We searched for the biaxial strain in the (001) plane that brought the volume per atom of TiNb2WO8 (Pm) to 11.49 Å³, within 0.01 Å³, using PBE calculations performed with VASP. The grid of settings comprised -0.8, 0, +0.8 and +1.6 % only.

The first run, at 0 %, gave 11.52 Å³. The value obtained so far was too high. Since stretching a crystal usually gives it more volume, the next run used -0.8 %, which gave 11.45 Å³. No setting met the tolerance. The target of 11.49 Å³ lay between the results for -0.8 % and 0 %, which are neighbouring settings, but neither result was close enough. The closer one was 0 %, with 11.52 Å³. Linear interpolation between the two results placed the target at about -0.34 %.